Using PBE in CP2K, we look for the biaxial strain in the (010) plane that brings the Fermi velocity of Ta2GeTe (Imm2) to 3.73 ×10⁵ m/s, with a tolerance of 0.02 ×10⁵ m/s. The available settings are limited to -3, -1.5, 0, +1.5 and +3 %.

The first run, at 0 %, gives 3.69 ×10⁵ m/s.

Too low so far. To see which way the value moves, we make a second run at +1.5 %, which gives 3.74 ×10⁵ m/s. This is close enough to the target, and no further runs are needed.